## Finding the right strain along [010] under uniaxial stress for the transverse strain of Ni4SiGe3 (Pm)

This search looks for the strain along [010] under uniaxial stress that gives Ni4SiGe3 (Pm) a transverse strain of -0.7 %, within 0.1 %. Each run is a calculation with r2SCAN in VASP. Runs were possible at a fixed set of values, namely -2, -1, +1 and +2 %.

At -1 %, the first calculation yields 0.4 %.

A known effect guides the next step: a crystal that is stretched in one direction usually shrinks across it. The value so far is too high. So the search moves to +1 %. That run gives -0.4 %.

Following a straight line through the last two points leads to about +1.7 %. The nearest setting on offer is +2 %, and it yields -0.7 %.

This result is close enough to the target of -0.7 %. The search is over after three runs.